## Setting pressure for a target minimum direct gap in K2S (antifluorite)

The question is at which pressure the minimum direct gap of K2S (antifluorite) reaches 4.23 eV, within 0.04 eV. Calculations with HSE06@PBE in GPAW 26.7.0 answer it. These calculations start from structures relaxed with PBEsol. Only the settings 0, 2, 4, 6 and 8 GPa are available for runs.

At 8 GPa the result is 4.46 eV. The first setting tried was the outermost one available. The value it produced was too high. Only one direction is left open. The next run uses 6 GPa and returns 4.42 eV. The trend is right but incomplete. The run at 2 GPa, further along, gives 3.94 eV. A linear estimate from the last two runs puts the target near 4.4 GPa. The run is made at 4 GPa, the closest setting. The result is 4.20 eV. This value counts as a match for the target of 4.23 eV. The search ends here.